## Search over biaxial strain in the (010) plane for a set in-plane stress of HfNiIr2Si4 (Pm)

The question is which biaxial strain in the (010) plane brings the in-plane stress of HfNiIr2Si4 (Pm) to -2.23 GPa, within 0.40 GPa. Calculations with PET-MAD-S 1.6 in UPET answer it. Runs are possible only at -1.6, -0.8, +0.8 and +1.6 %.

The first run, at -1.6 %, gives -3.81 GPa. So far the result is too low. Since more stretching needs more tensile stress, the next setting is +0.8 %. It gave 1.81 GPa. A straight line through the last two runs reaches the target near -0.93 %. The nearest available setting is -0.8 %. It gives -2.00 GPa. The value falls inside the tolerance. The search took three runs in all.